In this example we search among 12 crystals of space group R-3. The goal is a minimum direct gap of 1.6 eV, within 0.1 eV. We run WC calculations in SIESTA, one candidate after another. Before these calculations, the structures were relaxed. The method used for that step was PBE. We already know the mean atomic mass of each candidate. They are shown in the table below.

| candidate | mean atomic mass (u) |
|---|---|
| MgCdC2O6 | 25.7 |
| LaTaPb2O6 | 83.0 |
| GaInO3 | 46.5 |
| ZnSnO3 | 46.4 |
| NaNbO3 | 32.8 |
| Ba2ScTaS6 | 69.3 |
| Li2TaNbO6 | 38.4 |
| Na2TaNbO6 | 41.6 |
| CaCdC2O6 | 27.3 |
| AlGaO3 | 28.9 |
| TiVO3 | 29.4 |
| ZnCdC2O6 | 29.8 |

The mean atomic mass is a good guide here. For crystals of space group R-3, earlier results show that a higher mean atomic mass mostly means a smaller minimum direct gap. We choose candidates with this in mind.

1. First we calculate Ba2ScTaS6. The result is 0.7 eV.
2. The value lies below the target. The next candidate should have a lower mean atomic mass. GaInO3 has 46.5 u, and it gives 1.5 eV.

That is a match. The crystal meets the target of 1.6 eV, and the search ends after two runs.